Which of 11 crystals that contain titanium has a mean nearest-neighbour distance of 1.930 Å, within 0.020 Å? To find out, I calculated the mean nearest-neighbour distance with PET-OMat-S in UPET for one candidate after another. I already had the mean atomic mass of each candidate. The list follows.

| candidate | mean atomic mass (u) |
|---|---|
| Sr2TiBiO6 (Fm-3m) | 52.8 |
| Ti3TlN (Pm-3m) | 72.4 |
| HfTi2MoSi4 (Pmm2) | 60.3 |
| Ti3VB4 (Pm) | 29.7 |
| Ti2NbVO8 (Cmm2) | 30.6 |
| HfTi2VSi4 (Pmm2) | 54.7 |
| BaTiAg2S4 (I222) | 66.1 |
| TiSn3O8 (Immm) | 44.3 |
| TiGe2 (I4/mmm) | 64.4 |
| TiNiRuW (F-43m) | 97.9 |
| BaTiH2S2 (Pmm2) | 41.9 |

Among crystals that contain titanium, the earlier calculations mostly pair a higher mean atomic mass with a larger mean nearest-neighbour distance. I applied this rule only to crystals that contain titanium when choosing the next candidate.

For the first candidate, Sr2TiBiO6, I obtained 2.183 Å.

That is too high, so I moved to a crystal with a lower mean atomic mass: Ti2NbVO8, at 30.6 u. It gave 1.928 Å.

With this result within the tolerance, the search is over after two runs, and this is the crystal I was after.